### Biaxial strain in the (001) plane and the density of Hf5NbC6 (C2/m)

At which biaxial strain in the (001) plane does the density of Hf5NbC6 (C2/m) reach 12.118 g/cm³, within 0.030 g/cm³? PBE calculations in VASP are used to find out. Runs are available only at -1.2, 0, +1.2 and +2.4 %.

At 0 %, the starting point, the result is 11.904 g/cm³.

The result so far is too low. Since stretching a crystal usually lowers its density, the next run uses -1.2 %, which gives 12.120 g/cm³.

This is within the tolerance, and the search ends.